Here we search 13 crystals of space group Pm that contain nitrogen for one with a longitudinal speed of sound of 8.2 km/s, accepting a deviation of 0.1 km/s. The calculations, made one candidate at a time, use PET-OMat-S+D3(BJ) in UPET.

Earlier calculations have already given the volume per atom of every candidate. These values are collected in the following table.

| candidate | volume per atom (Å³) |
|---|---|
| SiGeSnN4 | 12.8 |
| Si2Ge3SnN8 | 12.4 |
| Y3Al3InSbN8 | 13.9 |
| Si4GeSnN8 | 11.7 |
| AlGa3In4N8 | 13.4 |
| Si5SnN8 | 11.3 |
| Hf5GeN8 | 15.2 |
| Nb3Al3N8 | 13.5 |
| Y3Al3Sb2N8 | 14.0 |
| Sc6AlInN8 | 11.1 |
| Si5GeN8 | 10.8 |
| Si3Ge2SnN8 | 11.9 |
| ScAlIn4N6 | 11.8 |

To choose among the candidates, we can draw on earlier results for crystals of space group Pm that contain nitrogen. In these, crystals with a larger volume per atom mostly have a lower longitudinal speed of sound.

A first calculation is made for AlGa3In4N8. The result is 6.3 km/s. The result lies below the target. We therefore turn to Si4GeSnN8, which has a smaller volume per atom of 11.7 Å³, and obtain 8.2 km/s. This crystal therefore meets the target of 8.2 km/s, and the search is complete. It took two runs.